**Finding the biaxial strain in the (001) plane that gives Cu3SbTe4 (I-42m) a target volume per atom**

The question here is at which biaxial strain in the (001) plane the volume per atom of Cu3SbTe4 (I-42m) reaches 27.231 Å³, within 0.040 Å³. We answer it with PBEsol calculations in GPAW. You can choose from 0, +1, +2 and +3 %. Other settings cannot be run.

To begin, we calculate at 0 %. The result is 27.124 Å³. We know that stretching a crystal usually gives it more volume. With the current value too low, the workflow steps to +2 % and obtains 27.478 Å³. From the last two runs, a linear estimate lands at about +0.6 %. The closest setting we have is +1 %. There the value is 27.307 Å³. The search ends without a match. The target 27.231 Å³ lies between the results for 0 % and +1 %, which are neighbouring settings, but neither result is within the tolerance. The closest is +1 %, with 27.307 Å³. A straight line between the two results reaches the target at about +0.6 %.